The goal is to find the biaxial strain in the (11-20) plane at which the density of ZnCdSeS (P3m1) comes to 4.80 g/cm³, give or take 0.01 g/cm³. The tool for this is PBE, run in CP2K. The calculations could be run only at -1.5, 0, +1.5 and +3 %.

The first run, at +3 %, gives 4.64 g/cm³. So far the value is too low. Physics tells us that stretching a crystal usually lowers its density. That points the search toward +1.5 %. The run there gives 4.72 g/cm³. The last two runs define a straight line. It hits the target at roughly 0.0 %. At 0 %, the nearest setting, the value is 4.80 g/cm³. That is within the tolerance, so the search ends here.